Biaxial strain in the (0001) plane and the volume per atom of WSiC2 (P3m1): locating a target value

Exercise: at which biaxial strain in the (0001) plane does the volume per atom of WSiC2 (P3m1) reach 11.63 Å³, within 0.02 Å³? We answer this with calculations using PET-OMat-S in UPET. A calculation is possible at -1, -0.5, 0, +0.5 and +1 %, but at no other setting.

The first setting is -1 %. The value there is 11.52 Å³. We have a value that is too low. It is known that stretching a crystal usually gives it more volume. This points to 0 % as the next setting. That run gives 11.68 Å³. The last two runs define a straight line. On it, the target lies at roughly -0.31 %. The closest setting we can use is -0.5 %, which gives 11.60 Å³. Compare the neighbouring settings -0.5 % and 0 %. One result lies above 11.63 Å³ and one below. Neither is within the tolerance, so no setting fits. The nearer result belongs to -0.5 %: 11.60 Å³. A straight line between them meets the target at about -0.31 %.